Which of 9 crystals of two elements has a minimum direct gap of 0.632 eV within 0.100 eV? To answer this, the minimum direct gap was calculated candidate by candidate using revPBE+D3(BJ) in Quantum ESPRESSO 7.5.

For all candidates, the mean atomic mass is already known and is given in the following table.

```
candidate    structure  mean atomic mass (u)
ZnS             P6_3mc                 48.72
BaO          rock salt                 76.66
BeTe          wurtzite                 68.31
AgBr         rock salt                 93.89
CuBr         rock salt                 71.72
SiO2            rutile                 20.03
CdSe       zinc blende                 95.69
NaBr         rock salt                 51.45
MgTe          wurtzite                 75.95
```

The choice of candidates relied on earlier results for crystals of two elements, in which the minimum direct gap is mostly smaller where the mean atomic mass is higher.

The search starts with CuBr, which gives 1.506 eV.

The result is too high. The next candidate, AgBr, has a higher mean atomic mass (93.89 u) and gives 2.772 eV.

AgBr moved the result away from the target. The mean atomic mass thus does not fully govern the outcome, and the search was continued. To lower the result, a candidate with a higher mean atomic mass was selected: CdSe, with 95.69 u. It gives 0.693 eV.

This crystal meets the criterion, and the search stops here.